You wanted to know which of the 9 crystals of space group P31m that contain sulfur has a band gap of 0.376 eV, within 0.030 eV. Since the band gap has to be calculated for one candidate at a time, I ran them one after another with PBE+D3(BJ) in GPAW 26.7.0. For every candidate the mean atomic mass was already available, as the table below shows.

| candidate | mean atomic mass (u) |
|---|---|
| Ga6In6TeSe5S6 | 75.9 |
| Hf3SeS5 | 86.1 |
| Hf3TeSe2S3 | 101.9 |
| Al2Ga9InSe3S9 | 55.1 |
| Hf3Te2SeS3 | 107.3 |
| Ga12TeSe6S5 | 66.6 |
| Ga12Te9Se2S | 90.6 |
| Al4TeSe2S | 53.2 |
| Al4Te2SeS | 59.3 |

Among crystals of space group P31m that contain sulfur, a higher mean atomic mass has mostly gone with a smaller band gap in earlier results, which helped decide which candidate to try. To begin with I took Al2Ga9InSe3S9, which gave 1.436 eV. This was too high, which called for a higher mean atomic mass. I chose Hf3TeSe2S3 at 101.9 u, and the result was 0.241 eV. From a straight line through the last two results I estimated a mean atomic mass of about 96.6 u, and Ga12Te9Se2S, at 90.6 u, was the closest one still untried. Its result was 0.361 eV. That matches 0.376 eV, so this crystal is the one the search was after.